The volume per atom of Rb2GeS3 (C2/m) as a function of biaxial strain in the (001) plane

At which biaxial strain in the (001) plane does the volume per atom of Rb2GeS3 (C2/m) come to 31.972 Å³, within 0.100 Å³? I answered this with PBEsol calculations in GPAW 26.7.0. The available settings are 0, +1.5, +3 and +4.5 %. No runs are possible between or beyond these values.

I started at 0 %, which gave 30.032 Å³.

At this point the result was too low. It is known that stretching a crystal usually gives it more volume, and that told me which side to search on. The next setting was +3 %, with a result of 31.320 Å³.

Drawing a straight line through the last two results, I expected the target near +4.5 %. The closest setting I could use was +4.5 %, which gave 31.990 Å³.

Since this lies within the tolerance, no further runs were needed. The search took three runs in total.